Finding the biaxial strain in the (001) plane that gives Ni6Ir2Si7Ge (Pm) a target volume per atom

We look for the biaxial strain in the (001) plane that brings the volume per atom of Ni6Ir2Si7Ge (Pm) to 12.832 Å³, with a tolerance of 0.010 Å³. Each run uses r2SCAN in VASP 6.6.1. Only the settings -1, -0.5, 0, +0.5 and +1 % are available for runs.

At 0 %, the first calculation yields 12.774 Å³. So far the result is too low. We know that stretching a crystal usually gives it more volume. This tells us which side to search, and the next run uses +1 %, which gives 12.898 Å³. A linear estimate from the last two runs points to about +0.47 %. You take the closest setting, +0.5 %, and get 12.835 Å³. This lies within the tolerance, so the search stops.